Using PBEsol in CP2K, we go through 14 crystals of space group R3m that contain lead one at a time, looking for a formation energy of 0.4300 eV/atom within 0.1000 eV/atom. For reference, these are the volumes per atom of the candidates from earlier calculations.

```
candidate,volume per atom (Å³)
GaPd5Pb,16.3
CdPbP2,27.5
Cd2Pb3SeS4,24.5
GePbTeS,26.9
Si3Ge3Pb2C2,19.9
ZrNbPb2O6,14.0
Pd5SnPb,18.0
HfTiPb2O6,13.2
Si3Pb7,34.9
Ge2SnPb5C2,25.9
Ge5Sn4Pb,30.7
CdPbSeS,24.5
SnPbSeS,26.9
TiSnPb2O6,13.3
```

For crystals of space group R3m that contain lead, earlier results suggest a simple rule: a larger volume per atom mostly means a higher formation energy. We follow it here.

The first candidate, CdPbSeS, comes out at -0.5334 eV/atom. That is too low, so next we take a crystal with a larger volume per atom: Ge5Sn4Pb, whose volume per atom is 30.7 Å³. It gives 0.1229 eV/atom. By a linear estimate, the target should sit at a volume per atom near 33.6 Å³. So we try Si3Pb7, whose volume per atom of 34.9 Å³ is closest, and obtain 0.4445 eV/atom. This crystal meets the target, and we stop after three runs.